Target: a change in volume per atom of -0.55 %, within 0.07 %. Candidates: 8 point defects in crystals that contain gold. Each is calculated in turn with PBEsol in SIESTA 5.4.2.

The distance to the site's neighbours of each candidate is known from earlier calculations. The values are listed below.

| candidate | crystal structure | defect | mean distance to neighbours (Å) |
|---|---|---|---|
| In2AuSn2 | Aea2 | 25% Zn | 2.85 |
| CuAu5Sn6 | R-3 | 10% Zn | 2.79 |
| CuAuSn2 | P3m1 | 5.56% Bi | 2.87 |
| MnAuSb | half-Heusler | 25% Co | 2.74 |
| CuAu2Sn3 | Cmc2_1 | 8.33% As | 2.76 |
| InAu3 | Pmmn | 25% Sn | 2.97 |
| CaAuAs | P6_3/mmc | 25% La | 3.26 |
| Au5Sn | R32 | 5% Pd | 2.91 |

Earlier results for point defects in crystals that contain gold show a trend. Those with a larger distance to the site's neighbours mostly have a larger change in volume per atom. This guides the choice of candidates.

In2AuSn2 with 25% Zn is calculated first. It gives -0.24 %. The last result is too high. A crystal with a smaller distance to the site's neighbours is next. This is CuAu5Sn6 with 10% Zn, with a distance to the site's neighbours of 2.79 Å. It gives -0.56 %. This is the crystal looked for. The search concludes.